**Screening antimony-doped crystals that contain phosphorus by substitution energy**

The target is a substitution energy of 2.3 eV, within 0.1 eV, and the candidates are 14 antimony-doped crystals that contain phosphorus. Calculations with PBEsol in VASP are run for one of them at a time. The following table lists the change in volume per atom for each candidate, taken from earlier calculations.

```
candidate   crystal structure                      defect  change in volume (%)
Be2Si2As3P                 Pm  Sb-doped, cell of 32 atoms                   2.4
CdSnP2                    R3m  Sb-doped, cell of 28 atoms                   2.1
Al4As3P                  Amm2  Sb-doped, cell of 32 atoms                   1.6
ZnSnP2                  I-42d  Sb-doped, cell of 32 atoms                   0.7
NaPN2                   I-42d  Sb-doped, cell of 32 atoms                   5.1
Mg3AsP                   Pmm2  Sb-doped, cell of 30 atoms                   2.2
LiFeP                  P4/nmm  Sb-doped, cell of 24 atoms                   3.6
ZrRuP                   P-62m  Sb-doped, cell of 27 atoms                   2.7
Ga5As4P                   R3m  Sb-doped, cell of 30 atoms                   1.7
BaCu2AsP                 I4mm  Sb-doped, cell of 25 atoms                   1.7
Al4Ga2As5P                 Cm  Sb-doped, cell of 36 atoms                   1.4
SiP2                     Pa-3  Sb-doped, cell of 24 atoms                   4.1
MgCdSn2P4                 I-4  Sb-doped, cell of 32 atoms                   2.1
Ti2P                    P-62m  Sb-doped, cell of 27 atoms                   3.0
```

For antimony-doped crystals that contain phosphorus, earlier results suggest that where the change in volume per atom is larger, the substitution energy is mostly higher as well. That points us toward the next candidate.

We start with Sb-doped NaPN2, which gives 4.2 eV.

We are above the target, so we move to a smaller change in volume per atom and take Sb-doped ZrRuP (2.7 %). The result is 2.3 eV.

So this is the crystal in question, and no further candidates need to be checked.